# Locating the pressure that yields a desired lattice parameter c for FeNiPt2 (P4/mmm)

We determine the pressure at which FeNiPt2 (P4/mmm) attains a lattice parameter c of 3.6548 Å to within 0.0010 Å, using PBE in VASP. Calculations are available only at 0, 1.5, 3 and 4.5 GPa.

The first run, at 0 GPa, gives 3.6833 Å. The value obtained so far is too high. It is known that pressure usually shortens the lattice parameters, so the search moves to 3 GPa and obtains 3.6634 Å. The last two results, joined by a straight line, meet the target at roughly 4.3 GPa. At 4.5 GPa, the nearest setting, the calculation yields 3.6541 Å. This value falls inside the tolerance, which concludes the search.